**Finding the share of Au replaced by Pd that gives Au (bcc) the wanted lattice parameter a**

The question is at which share of Au replaced by Pd the lattice parameter a of Au (bcc) reaches 3.2170 Å, within 0.0070 Å. I answer it with EAM calculations in LAMMPS. For this check, calculations are possible at 0, 25, 50, 75 and 100 % only, and I cannot add intermediate settings.

At 75 % the result is 3.1482 Å. This is below the target, but one run alone does not show the trend. The second run, at 25 %, gives 3.2170 Å. That meets the target within tolerance. I ended the search after two runs.